### Selecting a crystal from crystals of space group P4/mmm that contain fluorine by its density

Which of 10 crystals of space group P4/mmm that contain fluorine has a density of 5.24 g/cm³, within 0.09 g/cm³? The density is calculated for one candidate at a time with PET-MAD-S 1.6 in UPET. The search is guided by the mean atomic mass, which is known for each candidate and listed here.

| candidate | mean atomic mass (u) |
|---|---|
| Rb2CuBiF6 | 55.7 |
| CuGePF | 46.5 |
| AlCdS2F | 44.5 |
| Na2CuBiF6 | 43.2 |
| RbAlF4 | 31.4 |
| RbNaF2 | 36.6 |
| K2CuBiF6 | 46.5 |
| CaHgF4 | 52.8 |
| Cs2CuBiF6 | 65.2 |
| Na2HF | 16.5 |

In earlier results for crystals of space group P4/mmm that contain fluorine, the density mostly rises with the mean atomic mass, so that a higher mean atomic mass goes with a higher density. The candidates are chosen accordingly.

1. The first candidate is Na2HF, with a calculated density of 2.18 g/cm³.
2. Because the value is too low, the search turns to CaHgF4, which has a higher mean atomic mass (52.8 u). The calculation gives 6.31 g/cm³.
3. From the last two points, a straight line predicts a mean atomic mass of roughly 43.4 u. The nearest remaining crystal is Na2CuBiF6, with 43.2 u. It yields 4.20 g/cm³.
4. Since the value is too low, a candidate with a higher mean atomic mass is chosen next. This is CuGePF, whose mean atomic mass is 46.5 u, and its result is 5.20 g/cm³.

That meets the target of 5.24 g/cm³ within the tolerance, and the search stops after four runs.